Selection by band gap among crystals that contain lead

Calculations with LDA in VASP 6.6.1 are used to identify, among 12 crystals that contain lead, a crystal with a band gap of 1.81 eV, within 0.07 eV. Candidates are taken one at a time. The crystal structures were relaxed beforehand with r2SCAN, a different method from the one used for these values. The mean atomic mass of each candidate is already known and is listed below.

| candidate | structure | mean atomic mass (u) |
|---|---|---|
| InPbAsSe | R3m | 119.0 |
| ZnPbSe2 | I4/mcm | 107.6 |
| Hg2PbS3 | P-3m1 | 117.4 |
| ZrSnPb2O6 | I4/m | 72.0 |
| Si7PbC8 | Pm | 31.2 |
| MgCdPb2P4 | I-4 | 84.4 |
| Al2SnPbO6 | R3 | 47.6 |
| Tl2SnPbF6 | P4/mmm | 84.9 |
| SiPb2Se4 | P2_1/c | 108.3 |
| Si3Ge3Pb2C2 | R3m | 74.1 |
| ZrAl2PbO6 | P4/mmm | 44.8 |
| Pb2SO | Pmma | 115.6 |

Among crystals that contain lead, earlier calculations indicate that those with a higher mean atomic mass generally have a smaller band gap, and the selection was made on this basis.

SiPb2Se4 is calculated first and gives 1.63 eV.

The value falls short of the target. The next candidate therefore has a lower mean atomic mass: ZnPbSe2, at 107.6 u, which gives 0.00 eV.

The result for ZnPbSe2 moved away from the target, contrary to the rule of thumb, so the mean atomic mass does not alone determine the outcome. The search continues. To raise the result, a candidate with a lower mean atomic mass is selected: ZrAl2PbO6 (44.8 u), giving 1.78 eV.

Its value lies within the tolerance, and it is thus the crystal sought.